**Which thickness of a film with (110) faces gives ZnS (zinc blende) the electron affinity we want?**

At which thickness of a film with (110) faces does the electron affinity of ZnS (zinc blende) reach 3.842 eV, within 0.010 eV? I answer this with rev-vdW-DF2 calculations in Quantum ESPRESSO. The crystal structures come from an earlier relaxation with r2SCAN. Runs are available at 3.8, 5.7, 7.6 and 9.5 Å and at no other setting.

I start at 9.5 Å and get 3.908 eV. Too high on the first run, at a setting that cannot be pushed further: so the remaining candidates all lie on one side. The next run uses 5.7 Å and gives 3.836 eV. The result lies within the tolerance, so I am done after two runs.